At what biaxial strain in the (0001) plane does Ge2BiSbTe5 (R3m) reach a strain normal to the plane of -0.59 %, within 0.10 %? To find out, I run calculations with LDA in CP2K. The setup allows runs at -1.6, -0.8, +0.8 and +1.6 %, with no settings in between or beyond these.

The run at +1.6 % comes out at -1.32 %.

So far the result is too low. It is known that a crystal that is stretched in a plane usually gets thinner across it. That points to -0.8 % as the next setting, and it gives 0.71 %.

A linear estimate from the last two points puts the target near +0.74 %. I run at +0.8 %, the closest setting, and get -0.65 %.

This meets the target of -0.59 % within the tolerance, which ends the search.